**Finding the biaxial strain in the (010) plane that gives W3Si4Ge2 (Fmm2) a specified strain normal to the plane**

At which biaxial strain in the (010) plane does the strain normal to the plane of W3Si4Ge2 (Fmm2) come to -0.6 %, within 0.1 %? Calculations with PBEsol, carried out in VASP, are used to answer this. Runs are possible at -1.6, -0.8, +0.8 and +1.6 %, and at no intermediate or other setting.

A first run is made at -1.6 %. It gives 0.6 %.

The result so far is too high, and since a crystal that is stretched in a plane usually gets thinner across it, the setting -0.8 % is the appropriate next step. It gives 0.3 %.

The straight line through the two most recent results meets the target at roughly +1.60 %. At +1.6 %, the nearest setting available, the result is -0.6 %.

This is within the tolerance, and the search ends here.